### Finding the strain along [100] under uniaxial stress at which CdGe2SnO7 (C2) reaches a target transverse strain

Calculations with PBEsol in VASP are used to locate the strain along [100] under uniaxial stress at which CdGe2SnO7 (C2) has a transverse strain of 0.8 %, within 0.1 %. Calculations are available only at -2, -1, +1 and +2 %.

A first calculation at +2 % yields -0.7 %. So far the value is too low. It is known that a crystal that is stretched in one direction usually shrinks across it. The next run accordingly used +1 % and obtained -0.4 %. A linear estimate from the last two runs places the target near -3.0 %. The closest setting that can be used is -2 %, and it yields 0.8 %. This meets the target 0.8 % within the tolerance, and no further run is needed.